I was looking for one among 15 crystals that contain hafnium with a mean nearest-neighbour distance of 2.90 Å, to within 0.03 Å. Each candidate was calculated in turn in UPET 0.3.1 using PET-OMat-S. Here is the mean atomic mass for each candidate, which was known beforehand.

```
candidate   structure  mean atomic mass (u)
HfCr4C5          R-3m                  44.7
HfGeO4           Cmmm                  52.5
ZrHfSiGeS2      P-4m2                  72.4
HfTiTaNbN4       P2/m                  69.5
Hf3VAlSi3          Pm                  87.2
Hf3CN2           C2/m                  95.9
Rb2HfCl6        Fm-3m                  62.5
HfPt        CsCl type                 186.8
HfMoN2            P-6                  75.6
HfFe6Si6       P6/mmm                  52.5
HfNbC              Cm                  94.5
HfFe2PbO6          R3                  59.3
Hf2SiGe          Pmmm                 114.4
CaMgHf2P4      P4/mmm                  68.2
HfTiGe2          Pmmn                  92.9
```

Earlier results for crystals that contain hafnium showed that those with a higher mean atomic mass mostly had a larger mean nearest-neighbour distance, so I used that to guide the choice.

First I calculated ZrHfSiGeS2. Its mean nearest-neighbour distance was 2.64 Å.

The result fell short, so the next pick was Hf3CN2, which has a higher mean atomic mass (95.9 u). That gave 2.27 Å.

The step to Hf3CN2 led away from the target, against expectation, so the mean atomic mass did not tell the whole story. The search continued. Since the value was too low, I went for HfPt, with a higher mean atomic mass of 186.8 u. It came out at 2.88 Å.

That was within the tolerance of the target, so this crystal was the one I was looking for.